Using CHGNet 0.3.0 in the chgnet package, we search for the strain along a shortest lattice vector under uniaxial stress at which the film height of Sb4Te4SeS (single layer) equals 7.169 Å to within 0.008 Å. The only settings at which we can run the calculation are -2, -1, 0, +1 and +2 %.

We begin at +2 %, where the calculation yields 7.130 Å. A value that is too low at an end of the range tells us which way to go, since settings exist on one side only. The next step is 0 %, and this run gives 7.232 Å. The straight line through the two most recent runs crosses the target at about +1.2 %. Taking the closest available setting, +1 %, we find 7.172 Å. Since this is within the tolerance of the target, the search ends at this point.